### Finding the strain along the line at right angles to a shortest lattice vector under uniaxial stress at which GeSnTeSeS2 (single layer) attains a chosen mean nearest-neighbour distance

At what strain along the line at right angles to a shortest lattice vector under uniaxial stress does GeSnTeSeS2 (single layer) reach a mean nearest-neighbour distance of 2.5781 Å, within 0.0005 Å? I addressed this with a series of PBE calculations in GPAW 26.7.0. Calculations can be carried out only at the following settings: 0, +1, +2 and +3 %.

I began at 0 % and obtained 2.5754 Å. The value obtained so far was too low. Since stretching a crystal usually moves its atoms apart, I chose +2 % as the next setting, which gave 2.5819 Å.

The last two runs, joined by a straight line, point to about +0.8 %. At +1 %, the closest available setting, I obtained 2.5783 Å. With this value inside the tolerance, I stopped the search after three runs in total.

All runs described above are collected below in the order in which they were made.

| strain (%) | mean nearest-neighbour distance (Å) |
|---|---|
| 0 | 2.5754 |
| 2 | 2.5819 |
| 1 | 2.5783 |